At which strain along [001] under uniaxial stress does the band gap of BaHf2PbO6 (Pmm2) reach 4.117 eV, within 0.005 eV? SCAN calculations in VASP answer this. The answer is limited to the computed settings, which are 0, +0.8, +1.6 and +2.4 %.

The search begins at +0.8 % with a result of 4.050 eV. Too low so far. A second run at +2.4 % fixes the direction and gives 4.116 eV. With this run the target of 4.117 eV is reached within the tolerance, after two runs in all.